The search covers 14 crystals that contain indium and looks for a mean nearest-neighbour distance of 3.268 Å within 0.040 Å. Each candidate is calculated in turn with PBE in the unnamed code.

Known mean atomic mass for all candidates:

| candidate | structure | mean atomic mass (u) |
|---|---|---|
| AlInCu2Se4 | I-4 | 73.1 |
| YGaIn2N4 | Pmm2 | 55.5 |
| GaInO3 | R3c | 46.5 |
| InSn | Cmme | 116.8 |
| In6BiSb5 | P-4m2 | 125.6 |
| Al2InAsP2 | P3m1 | 50.9 |
| In6As5P | Cm | 91.2 |
| Ga2InAs3 | I-4m2 | 79.8 |
| AlInO3 | R-3c | 38.0 |
| ScInN2 | R-3m | 46.9 |
| Lu3InS4 | Pm-3m | 96.0 |
| AlIn3As4 | Amm2 | 83.9 |
| InCuO2 | P4mm | 52.6 |
| InCuPI | I2_12_12_1 | 84.1 |

Earlier results for crystals that contain indium indicate that those with a higher mean atomic mass mostly have a larger mean nearest-neighbour distance, and the search uses this.

Run 1: InCuPI, giving 2.470 Å. Since the value is too low, the next candidate is InSn, whose mean atomic mass is higher (116.8 u). Result: 3.254 Å. The crystal therefore meets the target 3.268 Å, which completes the search.